This search targets a volume per atom of 12.79 Å³, within 0.01 Å³, for LuY2ScO6 (P3m1). The variable is the biaxial strain in the (0001) plane, and PBE calculations in VASP 6.6.1 supply each value. Only the settings -0.75, 0, +0.75 and +1.5 % enter the calculations, so the answer must come from among them.

A first run at 0 % returns 12.88 Å³. The current result is too high, and stretching a crystal usually gives it more volume. The next run therefore uses -0.75 % and yields 12.79 Å³. This is within the tolerance of the target value, so the search ends.